We want the biaxial strain in the (001) plane at which the density of HfO2 (Pnma) comes to 11.61 g/cm³, give or take 0.03 g/cm³, and we are finding it with r2SCAN+SOC in the unnamed plane-wave code. We can carry out the calculations at -2.4, -1.2, 0, +1.2 and +2.4 %, and at no other settings.

We started at 0 % and got 11.78 g/cm³. So far the result is too high. Since stretching a crystal usually lowers its density, we moved to +2.4 % next, and that gave 11.46 g/cm³. A linear estimate from the last two runs points to about +1.3 %. The nearest available setting is +1.2 %, and it gives 11.61 g/cm³. That result falls inside the tolerance, which completes the search.